**Selection of a crystal by maximum zone-centre phonon frequency without LO shift among crystals of space group P4mm**

Which of 12 crystals of space group P4mm has a maximum zone-centre phonon frequency without LO shift of 275.9 cm⁻¹ within 20.0 cm⁻¹? Candidates are calculated one after the other with PET-OMat-S in UPET 0.3.1. The following table lists the candidates with their mean atomic masses, which are known beforehand.

```
candidate   mean atomic mass (u)
GaCoAgAu                  108.37
Al3CoPtIr                  87.86
TiNiPtRu                  100.68
TiCrRu2N2                  55.00
Mn3Ni3Sn2                  72.29
TiNbMo2O10                 35.19
CdCoIrSi                   97.91
VCr2WN2                    61.13
TiTaCuRu                   98.36
Mn3Ru3Sn2                  88.18
Fe2Pd3Pt3                 127.02
PbTiO3                     60.61
```

Earlier results for crystals of space group P4mm show that those with a higher mean atomic mass mostly have a lower maximum zone-centre phonon frequency without LO shift. This guides the choice of candidates.

First run: TiNiPtRu, with a maximum zone-centre phonon frequency without LO shift of 244.5 cm⁻¹. Too low. Moving to a lower mean atomic mass, the next run is CdCoIrSi (mean atomic mass 97.91 u), with a result of 367.6 cm⁻¹. Too high. Moving to a higher mean atomic mass, the next run is TiTaCuRu (mean atomic mass 98.36 u), with a result of 278.9 cm⁻¹. This crystal is the one sought, and the search ends.